### Data for crystals of space group Amm2: locating a given effective hole mass

Calculations with PBEsol in VASP 6.6.1 are used to find, among 10 crystals of space group Amm2, one whose effective hole mass is 0.30 mₑ within 0.05 mₑ. Candidates are taken one at a time.

Values of the minimum direct gap for all candidates, obtained in earlier calculations, are collected in the table below.

| candidate | minimum direct gap (eV) |
|---|---|
| Cs2SnPbBr5Cl | 0.78 |
| NaLi2O3 | 2.51 |
| Ti2TlSbO6 | 1.94 |
| Sc3Al2BN6 | 1.28 |
| Ga4AsP3 | 1.25 |
| Ga4As3P | 0.70 |
| HfTiAl4O10 | 3.29 |
| AlGa3P4 | 1.49 |
| SrHf2PbO6 | 3.53 |
| Hf3SnO8 | 3.06 |

Previous work on crystals of space group Amm2 shows that a larger minimum direct gap usually goes with a larger effective hole mass. Within crystals of space group Amm2, this serves as a guide when choosing which candidate to calculate.

1. The first calculation, for Ga4AsP3, yields 0.20 mₑ.
2. That falls short, so the next candidate is AlGa3P4, with a larger minimum direct gap of 1.49 eV. The calculation gives 0.24 mₑ.
3. The last two results, taken on a straight line, point to a minimum direct gap of about 1.85 eV. Of those still untried, Ti2TlSbO6 (1.94 eV) lies closest, and it gives 0.58 mₑ.

Summary of the unsuccessful search: according to the rule used and the results to date, the required minimum direct gap lies between 1.49 eV and 1.94 eV. No candidate left untried falls in that range. Closest value: 0.24 mₑ, obtained for AlGa3P4.